Finding a crystal with a chosen minimum direct gap among crystals of three elements

Among 12 crystals of three elements, a crystal is sought whose minimum direct gap is 5.87 eV, within 0.10 eV. Each candidate is calculated in turn with TASK, using GPAW. The structures used were those relaxed previously with r2SCAN, a separate method.

The mean atomic mass is already known for each candidate and is listed below.

```
candidate,structure,mean atomic mass (u)
Al2AsP,P3m1,40
SnSiO4,P2_1/c,35
AgNbO3,cubic perovskite,50
K2SnCl6,P2_1/c,46
SrAs2C,R-3m,62
InCuSe2,I-42d,84
TiPdSn,half-Heusler,91
SrZrO3,cubic perovskite,45
Al4SbP3,Amm2,40
Si3GeO8,Cmmm,24
Al3InP4,I-42m,40
MgHg3S4,Pm,94
```

Earlier results for crystals of three elements show that those with a higher mean atomic mass mostly have a smaller minimum direct gap. This guides the choice of candidates.

Starting with InCuSe2, the result is 0.45 eV.

As the value is below the target, Si3GeO8 is tried next, having a lower mean atomic mass (24 u). It yields 5.85 eV.

This crystal fulfils the requirement. No further candidates are examined.